### Finding the right biaxial strain in its plane for a chosen band gap in GeTe (single layer)

We look for the biaxial strain in its plane that gives GeTe (single layer) a band gap of 0.76 eV, within 0.03 eV. Each run is an SCAN calculation in VASP. Before these calculations, the structures had been relaxed with PBEsol. Runs were possible at a fixed set of settings only. These were -1.5, 0, +1.5 and +3 %.

A first calculation at 0 % gives 0.57 eV.
This falls short of the target. A single run cannot show the trend, so we test +1.5 %. It gives 0.76 eV.
That meets the target of 0.76 eV. The answer is +1.5 %, with 0.76 eV, found after two runs.